Target: volume per atom of TiC (rock salt) equal to 10.847 Å³, within 0.050 Å³. The share of Ti replaced by Nb needed is found from PBEsol calculations in VASP 6.6.1. Calculations can be carried out at 0, 25, 50, 75 and 100 % and at no other settings.

Starting at 75 %, a value of 10.756 Å³ is found.

This is too low. The direction is not known from one run, so a second run is made at 100 %. It gives 11.004 Å³.

The target of 10.847 Å³ is bracketed by the results for 75 % and 100 %, and these settings are neighbours, but both results are outside the tolerance. The search therefore ends without a setting. The closest result is 10.756 Å³, obtained with 75 %. A straight line between the two results gives about 84 %.